Calculations with LDA in VASP are used to find the biaxial strain in the (10-10) plane that brings the band gap of AlN (wurtzite) to 4.24 eV, within 0.01 eV. Calculations are available only at the following settings: -0.8, 0, +0.8 and +1.6 %.

A first run is made at 0 %. It gives 4.37 eV. Since the value is too high and its trend unknown, a second run is made at -0.8 %. It yields 4.42 eV.

A straight line through the last two runs reaches the target at about +2.08 %. The nearest available setting, +1.6 %, gives 4.24 eV. The value falls inside the tolerance around the target, 4.24 eV, and the search ends.